**Locating the pressure at which NaCNO (R3m) reaches a target band gap**

This section determines the pressure that gives NaCNO (R3m) a band gap of 5.089 eV, within 0.010 eV, from r2SCAN+rVV10 calculations in VASP 6.6.1. The available settings are limited to 0, 2.5, 5, 7.5 and 10 GPa.

Our starting point is 2.5 GPa, with a result of 5.019 eV.

This is too low, and a single run does not show which way to go, so we add a run at 7.5 GPa. It gives 5.133 eV.

From a straight line through the two most recent runs, the target lies at roughly 5.6 GPa. At 5 GPa, the closest available setting, we find 5.082 eV.

This value is within the tolerance, which ends the search.